### Which of the films that contain gallium has the desired surface energy

This section searches 13 films that contain gallium for one with a surface energy of 0.728 J/m², to within 0.020 J/m². Candidates are calculated one at a time with CHGNet 0.3.0 in the chgnet package.

Earlier calculations give the mean nearest-neighbour distance for each candidate, as shown in the following table.

| candidate | crystal structure | film | mean nearest-neighbour distance (Å) |
|---|---|---|---|
| AlGaSbP(11-20) | P3m1 | 8.2 Å | 2.4250 |
| AlGa4As4P(010) | Cm | 4.0 Å | 2.3751 |
| GaIn3P4(010) | Cm | 4.1 Å | 2.4017 |
| AlGaIn2N4(11-20) | P3m1 | 8.4 Å | 1.9513 |
| GaP(110) | zinc blende | 9.7 Å | 2.3524 |
| GaAlP2(11-20) | P3m1 | 7.7 Å | 2.3513 |
| GaIn4As5(100) | Imm2 | 6.5 Å | 2.5656 |
| CaGa(100) | Cmcm | 7.9 Å | 2.8632 |
| GaInP2(100) | Pmn2_1 | 8.0 Å | 2.3871 |
| Ga2In3As5(100) | I-4m2 | 4.3 Å | 2.5109 |
| AlGa2Sb3(100) | Imm2 | 8.8 Å | 2.6209 |
| AlGaS3(001) | C2/m | 20.6 Å | 2.2970 |
| GaAlN2(11-20) | R3m | 7.8 Å | 1.8673 |

Earlier results suggest a useful rule for films that contain gallium: where the mean nearest-neighbour distance is larger, the surface energy is mostly lower. The search followed this rule in choosing candidates.

For GaInP2(100), the first candidate, the surface energy is 0.264 J/m².

Since the result lies below the target, the next candidate should have a smaller mean nearest-neighbour distance. This is AlGaIn2N4(11-20), with 1.9513 Å, and its calculation gives 0.725 J/m².

This value meets the target within the tolerance, so this crystal is the one being looked for.